The aim is to find the biaxial strain in the (001) plane that gives Ba2TiPbO6 (Amm2) a minimum direct gap of 1.075 eV, within 0.040 eV. This is worked out with a series of calculations using r2SCAN in VASP 6.6.1. Results can be obtained for -1.5, 0, +1.5 and +3 % and nothing in between.

The search opens at 0 %, with a result of 1.583 eV. It is too high so far, but one run alone cannot tell us which way to move. A second run at +1.5 % gives 1.332 eV. A linear estimate from the last two runs points to about +3.0 %. The nearest setting we can use is +3 %, and it gives 1.103 eV. That is close enough, and the search ends.

Here is the full list of runs, set out in the order in which they were made.

| strain (%) | minimum direct gap (eV) |
|---|---|
| 0 | 1.583 |
| 1.5 | 1.332 |
| 3 | 1.103 |